The search concerns Li2TaNbO6 (R3): which strain along [11-20] under uniaxial stress gives a mean nearest-neighbour distance of 1.947 Å, within 0.001 Å? It is carried out with MACE-MPA-0 in MACE. Runs are restricted to the settings -4.5, -3, -1.5 and 0 %.

The first run is made at −3 %. Result: 1.929 Å. So far the result is too low. It is known that stretching a crystal usually moves its atoms apart. The next setting was therefore −1.5 %, which gave 1.937 Å. The last two runs, joined by a straight line, point to about +0.4 %. At 0 %, the nearest available, 1.946 Å is obtained. This is within the tolerance of the target, and the search ends.